This memo tracks a search over 11 crystals that contain germanium. Target band gap: 1.67 eV, within 0.20 eV. Runs use HSE06 in VASP 6.6.1, one crystal at a time. The mean atomic mass of each candidate is already known:

| candidate | structure | mean atomic mass (u) |
|---|---|---|
| ZnBeGeSnP4 | Ama2 | 49 |
| SiGeN2O | Cc | 29 |
| Zn2GeO4 | Cmmm | 38 |
| CdCu2GeSe2S2 | C2 | 67 |
| ZnGeSe3 | R-3 | 75 |
| BeCu2GeSe4 | I-4 | 66 |
| GeSnS4 | P222_1 | 53 |
| GeSiO3 | cubic perovskite | 30 |
| CoSiGe | half-Heusler | 53 |
| Si2GeO6 | C2 | 25 |
| CuAgHgGeS4 | I-4 | 72 |

Guide for the choice: among crystals that contain germanium, a higher mean atomic mass has mostly come with a smaller band gap in earlier results.

1. We start with Si2GeO6. Result: 6.84 eV.
2. Above target. Next candidate: CdCu2GeSe2S2, whose mean atomic mass is higher at 67 u. Result: 1.30 eV.
3. A straight line through the last two results puts the target at a mean atomic mass of about 64 u. Of those left, BeCu2GeSe4 comes nearest (66 u). It gives 1.56 eV.

The target was 1.67 eV. This crystal meets it, so the search stops.